Tuning the band gap of BaSrHf2O6 (Pmm2) through the strain along [001] under uniaxial stress

The task was to set the strain along [001] under uniaxial stress so that BaSrHf2O6 (Pmm2) had a band gap of 3.38 eV, within 0.01 eV. Calculations with PBEsol in SIESTA answered it. The crystal structures had been relaxed with PBE before these calculations. We could run the calculations at 0, +1.2, +2.4 and +3.6 % and at no other settings.

The search began at 0 %, which gave 3.49 eV. The first run sat at the edge of the available settings, and its value came out too high. That left one side to search. +1.2 % came next and gave 3.45 eV. From the last two runs, a straight line gave about +3.3 %. We took +3.6 %, the closest available. It gave 3.38 eV. This was within the tolerance. The search stopped.